Among 13 gallium vacancies in crystals that contain phosphorus, one with a defect formation energy of 4.2 eV to within 0.1 eV is sought. Each candidate in turn is calculated with PBE in VASP.

The table below lists the maximum shift of a host atom of each candidate, taken from calculations made earlier.

```
candidate	crystal structure	defect	max. shift of a host atom (Å)
AlGa2P3	P3m1	Ga vacancy (site 2 of 2), cell of 23 atoms	0.1
Al2Ga2BP5	R3m	Ga vacancy (site 1 of 2), cell of 29 atoms	0.3
AlGaPN	P3m1	Ga vacancy, cell of 35 atoms	0.5
Ga4InP5	Imm2	Ga vacancy (site 1 of 2), cell of 29 atoms	0.3
Ga4SbAs2P	P3m1	Ga vacancy (next to 1 As and 3 Sb), cell of 31 atoms	0.4
GaAlP2	R3m	Ga vacancy, cell of 27 atoms	0.1
GaInAsP	R3m	Ga vacancy, cell of 27 atoms	0.3
Al3GaAsP3	Pmm2	Ga vacancy, cell of 31 atoms	0.1
Ga3InP4	R3m	Ga vacancy (site 3 of 3), cell of 31 atoms	0.1
AlGa5P2N4	P3m1	Ga vacancy (site 1 of 5), cell of 35 atoms	0.5
GaB3P4	P-43m	Ga vacancy, cell of 31 atoms	0.2
Ga6SbAs2P3	P3m1	Ga vacancy (next to 1 As and 3 P), cell of 35 atoms	0.3
Al2Ga5As5P2	R3m	Ga vacancy (site 5 of 5), cell of 41 atoms	0.3
```

For gallium vacancies in crystals that contain phosphorus, previous results indicate that the defect formation energy is mostly lower where the maximum shift of a host atom is larger. The search uses this to select candidates.

For the Ga vacancy in AlGaPN, the first candidate, the calculated defect formation energy is 3.0 eV. The result is too low. The next candidate therefore has a smaller maximum shift of a host atom: the Ga vacancy in Ga4SbAs2P, at 0.4 Å, which gives 1.4 eV. Contrary to the rule of thumb, the result for the Ga vacancy in Ga4SbAs2P moved away from the target. The maximum shift of a host atom does not settle the matter, so further candidates follow. Since the value is too low, the Ga vacancy in AlGa2P3 is chosen next for its smaller maximum shift of a host atom of 0.1 Å. It yields 4.2 eV. The result agrees with 4.2 eV within the tolerance, which identifies this crystal as the one sought.